Which of the crystals of space group C2 has the minimum direct gap we need

Out of 11 crystals of space group C2, we want the one with a minimum direct gap of 4.170 eV within 0.100 eV. The minimum direct gap comes from SCAN calculations in VASP, done candidate by candidate. Before these calculations, all structures had been relaxed with r2SCAN. Each candidate's mean atomic mass is known in advance and given below.

```
candidate,mean atomic mass (u)
YScN2,40.47
MgZn2CdSi2O8,32.26
AlGaCu2Te2Se2,79.62
Zn2Ge2AsP3,55.48
BaSr2Sn3O6,63.72
AlGaCu2Se2S2,55.73
Ga2In3P5,63.88
In7As2P5,79.18
HfWO5,63.19
SiGeO4,27.45
Li2TaNbO6,38.37
```

To pick candidates we lean on earlier results for crystals of space group C2: those with a higher mean atomic mass mostly have a smaller minimum direct gap.

For AlGaCu2Te2Se2, the first candidate, the minimum direct gap is 0.723 eV. Since we fell short, we look for a lower mean atomic mass. Li2TaNbO6, at 38.37 u, gives 4.166 eV. This is within the tolerance, so the search ends with this crystal after two runs.